We look for a volume per atom of 21.71 Å³, within 0.30 Å³, among 14 crystals that contain sulfur. The candidates are calculated one after the other with rev-vdW-DF2, run in VASP.

Each candidate comes with a known mean atomic mass, as listed here.

```
candidate,structure,mean atomic mass (u)
Sn2SeS3,R-3m,68.8
GaInS2,P3m1,62.2
Ni2Sb2Se3S3,R3,69.4
CoBiS3,C2/m,72.8
TaNbS4,P-6m2,67.0
MgPb5Se2S4,Amm2,112.2
TiSnS4,C2/m,49.1
Ba2Ge2Se3S3,C2/m,75.3
Pt2Se3S,P-3m1,109.9
TiReS4,P-3m1,60.4
HgS,Cmcm,116.3
TaMoS4,C2/m,67.5
Bi6Te3SeS5,Cm,125.1
Ga4TeSeS2,Cm,68.7
```

For crystals that contain sulfur, earlier results suggest a pattern. Where the mean atomic mass is higher, the volume per atom is mostly larger as well. We let this guide the search.

The search opens with Bi6Te3SeS5, whose volume per atom turns out to be 29.25 Å³. The value is above the target. We therefore choose TaMoS4, which has a lower mean atomic mass of 67.5 u, and obtain 18.60 Å³. Drawing a straight line through the last two results, we expect the target near a mean atomic mass of 84.3 u. The closest remaining candidate is Ba2Ge2Se3S3 at 75.3 u, and it gives 24.67 Å³. From the last two points, a straight line gives a mean atomic mass of about 71.5 u for the target. We pick CoBiS3, whose mean atomic mass of 72.8 u is nearest, and obtain 21.75 Å³. We are now within the tolerance, so this is the crystal the search was meant to find.